Among 9 crystals that contain hafnium, one is sought whose Young's modulus equals 128.0 GPa, to within 10.0 GPa. Candidates are calculated one after another with PET-OMat-S, using UPET 0.3.1.

The volumes per atom of the candidates are known from previous calculations and are given below.

| candidate | structure | volume per atom (Å³) |
|---|---|---|
| HfO2 | rutile | 12.70 |
| HfCdSeO2 | P4/mmm | 18.33 |
| Hf4TiSi2GeO16 | P-4m2 | 11.54 |
| ZrHf5N6 | P-3m1 | 11.74 |
| HfNb2C3 | Immm | 11.76 |
| Zr2HfSn3N8 | C2/m | 13.68 |
| HfW2MoN4 | Pm | 10.65 |
| HfCo2WSi2 | Pmc2_1 | 13.44 |
| HfGa4 | Im-3m | 24.26 |

For crystals that contain hafnium, the Young's modulus has been found in most cases to decrease as the volume per atom increases, which informs the selection of the next candidate.

1. The first candidate is HfW2MoN4, and its Young's modulus comes out at 452.2 GPa.
2. Since the value exceeds the target, the search turns to a crystal with a larger volume per atom, namely HfGa4 (24.26 Å³). The result is 49.1 GPa.
3. Since the value falls short of the target, the search turns to a crystal with a smaller volume per atom, namely HfCdSeO2 (18.33 Å³). The result is 128.0 GPa.

This crystal is therefore the one sought, and the search concludes.